### Matching a wanted band gap among crystals that contain titanium

Among 14 crystals that contain titanium, one is sought whose band gap is 4.9 eV, within 0.2 eV. Each candidate is calculated in turn, using HSE06 in VASP 6.6.1.

Earlier calculations give the mean nearest-neighbour distance for every candidate. They are listed below.

| candidate | mean nearest-neighbour distance (Å) |
|---|---|
| BaTiSe3 (cubic perovskite) | 2.72 |
| SrTiO3 (cubic perovskite) | 2.11 |
| SrTiO3 (I4/mcm) | 2.10 |
| TiIrSb (half-Heusler) | 2.64 |
| Ti4Pd3PtGe4 (P-43m) | 2.56 |
| TiO2 (P6_3/mmc) | 1.80 |
| TiSi (CsCl type) | 2.67 |
| Zr2HfTiS8 (C222) | 2.46 |
| TiPt (CsCl type) | 2.73 |
| Ti2PdPtGe2 (P-4m2) | 2.56 |
| ZrHfTi2O8 (Cmmm) | 1.98 |
| Ba2HfTiO6 (P4mm) | 2.13 |
| TiZnO3 (I4/mcm) | 1.97 |
| Zr2HfTiS2O6 (C2) | 2.01 |

Earlier work on crystals that contain titanium gives a rule. A larger mean nearest-neighbour distance mostly means a smaller band gap. The search follows this rule.

The search begins with ZrHfTi2O8, which gives 3.7 eV.

This lies below the target. A crystal with a smaller mean nearest-neighbour distance is tried next: TiO2, at 1.80 Å. The result is 5.0 eV.

That matches the target. No further crystal needs to be checked.